# Which of the crystals that contain barium meets the bulk modulus target

Using MACE-MPA-0 in MACE, candidates from 14 crystals that contain barium are calculated in turn to find a bulk modulus of 114.86 GPa, within 5.00 GPa.

Each candidate and its formation energy, computed earlier:

| candidate | structure | formation energy (eV/atom) |
|---|---|---|
| Ba2SrTi3O9 | P3m1 | −3.248 |
| BaScSiGe | Amm2 | −0.483 |
| Ba4Zr2HfSnO12 | P4/mmm | −3.162 |
| BaSr2Hf3O9 | P4/mmm | −3.524 |
| Ba2PbAs2 | Cmc2_1 | −0.827 |
| BaSrTiNbO6 | Pmmm | −3.091 |
| BaSrSn | Imm2 | −0.487 |
| BaTiS3 | R3m | −1.626 |
| BaSrHf2O6 | Pmm2 | −3.525 |
| BaSrBi4O12 | P2/m | −1.528 |
| Ba2SiGeO6 | P2_1 | −2.779 |
| Ba3HfSnO7 | I4mm | −2.903 |
| Ba2LuTaO6 | P4/mmm | −3.271 |
| Ba3ZnP2Te | P4/mmm | −1.092 |

The choice follows earlier results for crystals that contain barium: those with a higher formation energy mostly have a lower bulk modulus.

Starting with Ba2SiGeO6: 51.12 GPa. Since the value is too low, BaSrHf2O6 is tried next for its lower formation energy of −3.525 eV/atom. It gives 160.14 GPa. A linear estimate from the last two results points to a formation energy near −3.215 eV/atom. The closest remaining candidate is Ba2SrTi3O9, at −3.248 eV/atom, which gives 111.97 GPa. Ba2SrTi3O9 meets the target with 111.97 GPa, after three runs.